Runs with r2SCAN in VASP determine at which biaxial strain in the (10-10) plane the mean nearest-neighbour distance of Si5SnC6 (P3m1) equals 1.876 Å, within 0.002 Å. The search is limited to the settings -1.5, -0.75, 0, +0.75 and +1.5 %.

At 0 %, the first calculation yields 1.897 Å.

Because stretching a crystal usually moves its atoms apart, a result that is too high points to −1.5 % as the next setting. That run gives 1.876 Å.

With the result inside the tolerance around the target of 1.876 Å, the search finishes after two runs.